Goal: an ionisation energy of 4.63 eV for Ge2SeS (single layer), within 0.03 eV, set by biaxial strain in its plane. All runs are r2SCAN+rVV10 calculations in VASP 6.6.1. Crystal structures were relaxed beforehand with PBEsol. Calculations can be set up at 0, +1, +2 and +4 % and at no other settings.

The search begins at 0 %, with a result of 4.43 eV. The opening run at the end of the available range fell short of the target. With one side excluded, +1 % is tried next. It gives 4.61 eV. The target is met within the tolerance, which ends the search.